### Screening point defects in crystals that contain gold for a chosen defect formation energy

Out of 10 point defects in crystals that contain gold, which one has a defect formation energy of 2.482 eV within 0.080 eV? Candidates are calculated one at a time with PBE in GPAW to answer this.

The candidates and their maximum shifts of a host atom, as obtained in earlier calculations, are as follows:

```json
[
  {"candidate": "Cu3Au", "crystal structure": "Cu3Au type", "defect": "Au vacancy, cell of 31 atoms", "max. shift of a host atom (Å)": 0.1},
  {"candidate": "Ga2InAu2", "crystal structure": "P6_3/mmc", "defect": "Au-on-In antisite, cell of 30 atoms", "max. shift of a host atom (Å)": 0.1},
  {"candidate": "CsAuSe", "crystal structure": "Cmcm", "defect": "Cs vacancy, cell of 23 atoms", "max. shift of a host atom (Å)": 0.6},
  {"candidate": "NaAuF4", "crystal structure": "I4/mcm", "defect": "Au vacancy, cell of 23 atoms", "max. shift of a host atom (Å)": 1.1},
  {"candidate": "LaMgAlAu", "crystal structure": "F-43m", "defect": "La-on-Al antisite, cell of 32 atoms", "max. shift of a host atom (Å)": 0.2},
  {"candidate": "Au2S", "crystal structure": "Pn-3m", "defect": "S interstitial, cell of 25 atoms", "max. shift of a host atom (Å)": 0.5},
  {"candidate": "KNa2AuO2", "crystal structure": "Pnnm", "defect": "K vacancy, cell of 23 atoms", "max. shift of a host atom (Å)": 0.2},
  {"candidate": "Au2Pb", "crystal structure": "cubic Laves", "defect": "Au vacancy, cell of 23 atoms", "max. shift of a host atom (Å)": 0.1},
  {"candidate": "Sc3Ga8Au3", "crystal structure": "Immm", "defect": "Sc vacancy (18-fold site), cell of 27 atoms", "max. shift of a host atom (Å)": 0.1},
  {"candidate": "CsAuBr3", "crystal structure": "I4/mmm", "defect": "Au vacancy (2-fold site), cell of 29 atoms", "max. shift of a host atom (Å)": 0.4}
]
```

Earlier results for point defects in crystals that contain gold show that those with a larger maximum shift of a host atom mostly have a higher defect formation energy, which helps guide the choice of the next candidate.

1. First up is the S interstitial in Au2S, with a result of 2.359 eV.
2. As the result lies below the target, the search continues with the Cs vacancy in CsAuSe, where the maximum shift of a host atom is larger at 0.6 Å, and obtains 2.525 eV.

This crystal fits the requirement, so no further candidates need to be checked.